This search looks for the biaxial strain in the (001) plane at which the in-plane stress of MnFe4Co3 (Cmm2) equals 3.4 GPa within 0.4 GPa. Each run is an MEAM calculation in LAMMPS. The available settings are -1.5, -0.75, +0.75 and +1.5 %. I cannot run the calculation at any other value.

The run at +0.75 % comes first and gives 2.4 GPa. So far the result has been too low. More stretching needs more tensile stress, which is why I chose +1.5 % for the next run. The result was 4.6 GPa. No setting meets the target. Settings +0.75 % and +1.5 % are neighbours, and 3.4 GPa falls between their results, yet both miss by more than the tolerance. I report +0.75 % as the closest, at 2.4 GPa, and note that linear interpolation puts the target near +1.09 %.